Target: a mean nearest-neighbour distance of 2.4467 Å for Co9CuAg2 (Pm), within 0.0009 Å. I vary the shear strain between [100] and [010] and calculate with PET-OMat-S, using UPET. Only 0, +1.5, +3 and +4.5 % can be computed, so I stay with those.

I begin with 0 % and get 2.4515 Å.

I started at one end of the available settings and the value was too high. Every remaining setting lies on one side. With +3 % the value is 2.4410 Å.

A linear estimate gives about +1.4 %. I take +1.5 %, the nearest setting, and get 2.4471 Å.

That is within the tolerance, so I stop here.